Among 15 films with (11-20) faces, one is sought whose electron affinity lies within 0.060 eV of 3.629 eV. The electron affinity is obtained candidate by candidate from PBE+D3(BJ) calculations in VASP. The crystal structures had previously been relaxed with PBEsol. For each candidate, the band gap has already been calculated. The values are as follows.

| candidate | crystal structure | film | band gap (eV) |
|---|---|---|---|
| LaAgO2(11-20) | R-3m | 3.8 Å | 2.8 |
| Al4C3(11-20) | R-3m | 6.7 Å | 1.4 |
| GaInSbAs(11-20) | R3m | 6.5 Å | 0.2 |
| ZnCd2Te3(11-20) | P3m1 | 4.5 Å | 2.1 |
| AlInAsP(11-20) | P3m1 | 6.1 Å | 1.1 |
| MgSnN2(11-20) | R3m | 3.4 Å | 1.2 |
| GaIn2Sb3(11-20) | P3m1 | 9.0 Å | 0.7 |
| CdTe(11-20) | wurtzite | 9.2 Å | 1.7 |
| Si3SnC4(11-20) | P3m1 | 8.0 Å | 0.6 |
| Na3LiS4(11-20) | P-6m2 | 10.8 Å | 1.2 |
| Li2SnN2(11-20) | P-3m1 | 8.1 Å | 0.7 |
| Zn3Cd2S5(11-20) | R3m | 3.9 Å | 2.6 |
| InCuO2(11-20) | R-3m | 9.9 Å | 0.3 |
| AlGa2As3(11-20) | P3m1 | 8.0 Å | 1.0 |
| Mg2Zn3S5(11-20) | R3m | 7.7 Å | 2.9 |

For films with (11-20) faces, earlier calculations indicate that the electron affinity is mostly smaller where the band gap is larger. The selection of candidates follows this trend.

The search begins with Si3SnC4(11-20), which gives 4.463 eV. With the result above the target, CdTe(11-20) follows, having a band gap of 1.7 eV, which is larger. Its result is 3.647 eV. The result falls within the tolerance of the target, so this is the crystal being sought.